For ScAlGa2N4 (P3m1), we look for the pressure at which the volume per atom comes to 11.6 Å³, allowing 0.1 Å³ either way. We use PET-OMAD-S in UPET 0.3.1 for each calculation. For this question, the runs are limited to 0, 4, 8 and 16 GPa. Other settings cannot be computed here.

We start at 0 GPa and get 11.8 Å³. Our result is too high, so we need to move the setting. We know that pressure lowers the volume per atom. That points us to 4 GPa, which gives 11.6 Å³. Good, that lies within the tolerance of the target value. The search ends here.